Search over 9 crystals that contain hafnium. Target formation energy: -1.70 eV/atom within 0.10 eV/atom. Each candidate is a separate PBE calculation in VASP. Earlier calculations give the volume per atom for every candidate. These values are listed here.

```
candidate   structure  volume per atom (Å³)
Hf5NiSb3     P6_3/mcm                 20.24
Hf3Pd2Si3        Cmcm                 16.63
HfFe2PbO6         R32                 11.41
Hf2TiNbO8       P-4m2                 10.84
HfNbN2           P3m1                 14.07
HfTa2NbO8        Imm2                 12.21
HfFe4Si2     P4_2/mnm                 12.54
HfTaW            Imma                 19.19
Y2ZrHf2Ti3       Fmm2                 22.83
```

Known trend for crystals that contain hafnium: volume per atom and formation energy mostly rise together. The choice of candidates follows this.

1. First: Y2ZrHf2Ti3. Result: 0.15 eV/atom.
2. That is too high. Next comes a crystal with a smaller volume per atom: Hf3Pd2Si3, at 16.63 Å³. It gives -0.88 eV/atom.
3. Drawing a straight line through the last two results gives a volume per atom of about 11.69 Å³. HfFe2PbO6, at 11.41 Å³, is the nearest candidate left. Its result is -1.65 eV/atom.

This is the crystal the search was for. The search ends.